Finding a crystal among crystals of two elements that has the wanted maximum atomic spin moment

We looked for a crystal with a maximum atomic spin moment of 3.02 μB, give or take 0.10 μB, among 11 crystals of two elements. Candidates were calculated one by one with PBEsol in CP2K 2026.2. All geometries were relaxed with PBE first, and the values here were calculated on those.

Here is the density of states near the Fermi level for each candidate, taken from earlier calculations.

| candidate | structure | DOS within 0.2 eV of the Fermi level (states/eV per atom) |
|---|---|---|
| AlCo | WC type | 0.607 |
| TaMn | Cmmm | 1.125 |
| MnGa | P4/mmm | 0.473 |
| Fe5Mo3 | Im-3m | 1.032 |
| Co2Pd | CdI2 type | 0.879 |
| MnPt3 | Cu3Au type | 0.798 |
| Ni3Pt | Cu3Au type | 1.557 |
| Ni2Pd | CdI2 type | 1.688 |
| Fe7Co | P2/m | 0.722 |
| CrSi2 | fluorite | 0.543 |
| Au7Mo | Im-3m | 1.244 |

For crystals of two elements, earlier results point to a rule: a higher density of states near the Fermi level usually means a smaller maximum atomic spin moment. That guides the choice of candidates.

The first candidate is Co2Pd, with a maximum atomic spin moment of 1.84 μB.

That is too low, so next comes a crystal with a lower density of states near the Fermi level: CrSi2, at 0.543 states/eV per atom. It gives 3.03 μB.

This is the crystal the search was after, found after two runs.